## Screening of crystals of space group I-4 that contain oxygen for density

For 9 crystals of space group I-4 that contain oxygen, the question is which one reaches a density of 7.0 g/cm³ within 0.1 g/cm³. One candidate after another is calculated with SevenNet-0, using SevenNet. The mean atomic mass is already known for every candidate and is listed below.

```
candidate	mean atomic mass (u)
InCu2BO4	39.6
SrHfTiPbO6	61.7
BaCaTiSnO6	44.0
ZrHfSn2O8	52.9
HfSi2GeO8	36.3
Zr2HfSiO8	43.1
LaYV2O8	38.1
ZrHfTi2O8	41.1
ZrHfGe2O8	45.2
```

Among crystals of space group I-4 that contain oxygen, a higher mean atomic mass has mostly gone with a higher density in earlier results. The choice of candidate follows this.

First in line is InCu2BO4. Its calculated density is 5.9 g/cm³. The value is below the target. Moving to a higher mean atomic mass, the search turns to ZrHfSn2O8 (52.9 u), which gives 7.5 g/cm³. Too high a result leads to ZrHfGe2O8, a candidate with a lower mean atomic mass (45.2 u). The calculation gives 7.0 g/cm³. The result matches the target of 7.0 g/cm³ within the tolerance, so this is the crystal that was looked for.